This section determines the thickness of a film with (11-20) faces at which ScAlGaN3 (P3m1) attains a mean nearest-neighbour distance of 1.8823 Å, within 0.0010 Å, using PBEsol calculations carried out in the unnamed code. Calculations are available at 4.8, 6.4, 8.1 and 9.7 Å and at no other settings.

We begin at 6.4 Å, where the calculation yields 1.8873 Å. This is too high. Since a single run does not show in which direction to move, a second run is made at 8.1 Å. It gives 1.9034 Å. Having gone in the wrong direction, the search continues on the opposite side at 4.8 Å, where the result is 1.8824 Å. That is close enough to the target of 1.8823 Å, so no further run is needed.

Gathered here, in the order of their execution, are all the runs described in this section.

| thickness (Å) | mean nearest-neighbour distance (Å) |
|---|---|
| 6.4 | 1.8873 |
| 8.1 | 1.9034 |
| 4.8 | 1.8824 |